Picking one of the point defects in crystals that contain gallium by its maximum gap near the Fermi level

Among 9 point defects in crystals that contain gallium, I looked for one with a maximum gap near the Fermi level of 1.59 eV to within 0.08 eV. The calculations were done with PBEsol in VASP, one candidate at a time. Earlier calculations give the distance to the site's neighbours for every candidate, as follows:

```
candidate	crystal structure	defect	mean distance to neighbours (Å)
ScGaCu2O4	P-3m1	In-doped, cell of 32 atoms	2.167
Al5GaP6	Pm	S-doped, cell of 24 atoms	2.426
Ga2AsP	P-4m2	25% Se	2.541
Al2Ga3N5	I-4m2	10% Zn	2.010
AlGaO3	R3	N-doped, cell of 40 atoms	2.007
Ga2In3P5	I-4m2	20% Te	2.805
Ba2TaGaO6	Fm-3m	In-doped, cell of 40 atoms	2.819
AlGa2InS6	R3	Zn-doped, cell of 30 atoms	2.537
GaBO3	R-3c	Zn-doped, cell of 40 atoms	2.068
```

Earlier results for point defects in crystals that contain gallium show that those with a larger distance to the site's neighbours mostly have a smaller maximum gap near the Fermi level, so I used that to guide the choice.

Starting with Zn-doped GaBO3, the result was 4.09 eV. Since the result is above the target, I moved to a larger distance to the site's neighbours and took Ga2In3P5 with 20% Te (2.805 Å), which gave 0.37 eV. The linear estimate from the last two results is a distance to the site's neighbours of about 2.563 Å. The remaining candidate nearest to that is Ga2AsP with 25% Se, at 2.541 Å, and it gave 0.52 eV. The value is too low, so the next choice was In-doped ScGaCu2O4, whose distance to the site's neighbours is smaller at 2.167 Å. It came out at 0.95 eV. After four runs, the search has come up empty. Going by the results so far and the rule we used to steer it, the crystal we want should have a distance to the site's neighbours between 2.068 Å and 2.167 Å, but none of the remaining candidates falls in that range. The closest we got was In-doped ScGaCu2O4, at 0.95 eV.